### Dependence of the ionisation energy of Na3PS4 (I-43m) on thickness of a film with (001) faces

At what thickness of a film with (001) faces does the ionisation energy of Na3PS4 (I-43m) come to 5.749 eV, within 0.004 eV? Calculations with PBEsol in VASP answer this. The computed data cover only the settings 6.9, 10.4, 13.8 and 17.3 Å.

Initially, at 13.8 Å, the value is 5.736 eV. This is too low, and the direction is not yet known, so a second run is made at 17.3 Å, giving 5.707 eV.

That step moved away from the target, so the search turns to 10.4 Å, with 5.746 eV. This meets the target within the tolerance and concludes the search.

The runs are tabulated below in order of execution.

| thickness (Å) | ionisation energy (eV) |
|---|---|
| 13.8 | 5.736 |
| 17.3 | 5.707 |
| 10.4 | 5.746 |